Adjusting the mean nearest-neighbour distance of Ti2CoNiGe2 (Pmn2_1) by biaxial strain in the (001) plane

For Ti2CoNiGe2 (Pmn2_1), the task is to locate the biaxial strain in the (001) plane that gives a mean nearest-neighbour distance of 2.439 Å, with a tolerance of 0.002 Å. The runs are done with PBE in VASP. It is worth keeping in mind that the runs are limited to a fixed set of settings, namely -1.2, 0, +1.2 and +2.4 %.

Our first run is at 0 %. It gives 2.449 Å. Our current result is too high. We know from physics that stretching a crystal usually moves its atoms apart. This points to −1.2 % as the next setting, and the calculation gives 2.440 Å. This agrees with the target within the tolerance, which concludes the search.